At which biaxial strain in the (001) plane does the minimum direct gap of MnPS3 (C2/m) reach 0.99 eV, within 0.01 eV? We answer this with rev-vdW-DF2 calculations in VASP 6.6.1. Keep in mind that runs exist for -1, 0, +1 and +2 % only.

We start at 0 % and get 1.05 eV. Too high so far. Since one run says nothing about the direction, we add a run at +2 %. It gives 1.14 eV. From a straight line through the last two points, the target should lie near -1.3 %. The closest setting we can use is -1 %, and there the result is 0.99 eV. We are within the tolerance now, so the search stops here after three runs.